The question is: what pressure brings the density of K2GaBO4 (F-43m) to 3.581 g/cm³, to within 0.010 g/cm³? The calculations use LDA in GPAW. The available settings are 0, 2.5, 5 and 7.5 GPa. Values between them cannot be run.

The first setting tried is 0 GPa, which gives 3.429 g/cm³. The next run uses 2.5 GPa and gives 3.492 g/cm³. This choice follows from two facts: the value so far is too low, and pressure raises the density. The linear estimate from the last two runs is about 6.0 GPa. At 5 GPa, the nearest available setting, the result is 3.552 g/cm³. Continuing in the same direction, we run at 7.5 GPa. The result is 3.608 g/cm³. Here the search stops without success. The closest result is 3.608 g/cm³, from 7.5 GPa. It is one of two neighbouring settings, 5 GPa and 7.5 GPa, whose results lie on either side of the target of 3.581 g/cm³. Neither is within the tolerance. A straight line between these two results meets the target at about 6.3 GPa.